Searching among crystals that contain oxygen for a target maximum atomic orbital moment

The question here is which of 14 crystals that contain oxygen has a maximum atomic orbital moment of 0.056 μB, within 0.002 μB. The maximum atomic orbital moment is calculated for one candidate at a time with r2SCAN+SOC in VASP. Relaxed structures were taken from a prior step with r2SCAN.

Listed in the following table is the maximum atomic spin moment of each candidate, as obtained in earlier calculations.

| candidate | structure | max. spin moment of an atom (μB) |
|---|---|---|
| ZnCuO2 | P4/nmm | 0.61 |
| VO2 | Pbcn | 1.14 |
| CaNiO2 | P4/mmm | 0.55 |
| LaTiAl2O6 | P4/mmm | 1.03 |
| Ca2LiRuO6 | I4/m | 0.73 |
| CaMnO2 | P4/mmm | 4.55 |
| BaFe2SnO6 | P4/mmm | 3.40 |
| Sr2TiRuO6 | Fm-3m | 1.43 |
| MnO | wurtzite | 4.50 |
| SrCaRu2O6 | P4/mmm | 1.47 |
| TiGaO3 | R3c | 0.89 |
| Sr2LuFeO6 | Fm-3m | 2.57 |
| MoO2 | P4_2/mnm | 1.85 |
| SrVO3 | cubic perovskite | 1.01 |

As earlier results for crystals that contain oxygen show, those with a larger maximum atomic spin moment tend to have a smaller maximum atomic orbital moment, which serves as a guide in choosing candidates.

With BaFe2SnO6 as the first candidate, the result is 0.019 μB. Too low a result points to a smaller maximum atomic spin moment, and VO2, at 1.14 μB, is calculated next, yielding 0.028 μB. With the value too low, CaNiO2 follows, having a smaller maximum atomic spin moment of 0.55 μB. It gives 0.055 μB. With this result inside the tolerance, the search among crystals ends after three runs.